### LaCo3B4O12 (R32): solving for the biaxial strain in the (0001) plane that yields a given effective electron mass

We want to find the biaxial strain in the (0001) plane at which LaCo3B4O12 (R32) has an effective electron mass of 2.140 mₑ, give or take 0.009 mₑ. The runs use LAK in VASP. We started from structures that had been relaxed with PBEsol. The set of settings that can be run is fixed to 0, +1, +2 and +3 %.

The first run, at 0 %, gives 2.245 mₑ. With the first run at the end of the range already too high, every remaining candidate lies on one side. The workflow picks +1 % and obtains 2.200 mₑ.

From the last two runs, a linear estimate lands at about +2.3 %. The closest setting we have is +2 %. There the value is 2.156 mₑ. Still short of the target after a step in the right direction. At +3 %, further along, the value is 2.113 mₑ. No available setting meets the target. Neighbouring settings +2 % and +3 % bracket 2.140 mₑ, yet both results fall outside the tolerance. Of the two, +2 % comes closest at 2.156 mₑ, and linear interpolation puts the target near +2.4 %.